For Si2N2O (Cmc2_1), we search for the share of Si replaced by Ge that gives a formation energy of −0.93 eV/atom within 0.06 eV/atom. The runs use PBEsol in the unnamed code. Calculations are available only at 0, 25, 50, 75 and 100 %.

A first run at 0 % yields −1.73 eV/atom. The search began at an end of the available settings. That result falls short of the target. The next candidate is 25 %, on the only side left. It yields −1.45 eV/atom.

A straight line through the last two runs reaches the target at about 71 %. The nearest available setting is 75 %. It gives −0.90 eV/atom. It matches the target of −0.93 eV/atom within the tolerance. No further runs are needed.